### Biaxial strain in the (0001) plane required for a target mean nearest-neighbour distance in LaPt5 (P6/mmm)

The question here is at which biaxial strain in the (0001) plane the mean nearest-neighbour distance of LaPt5 (P6/mmm) reaches 2.761 Å, within 0.002 Å. Calculations with PBEsol in VASP are used to answer it. The available settings are limited to -3, -1.5, 0, +1.5 and +3 %, and no runs are possible between or beyond them.

At 0 %, the first calculation gives 2.752 Å. So far the result is too low. It is known that stretching a crystal usually moves its atoms apart, and this points to +3 % as the next setting. That run gives 2.760 Å. That result is close enough to 2.761 Å, and the search stops.